This memo records a search for the biaxial strain in its plane at which MoSe2 (single layer) has an ionisation energy of 5.38 eV, within 0.01 eV, using PBEsol in PySCF 2.15.1. The set of permitted settings is 0, +1, +2 and +3 %. Runs outside this set are not possible.

The first run, at +3 %, gives 5.50 eV. Result of the first run, made at an extreme setting: too high. This leaves settings on one side only. +2 % is run next and gives 5.44 eV. Drawing a straight line through the last two points puts the target near +1.0 %. The run at +1 %, the closest available setting, gives 5.38 eV. 5.38 eV at +1 % is within tolerance. The search is complete.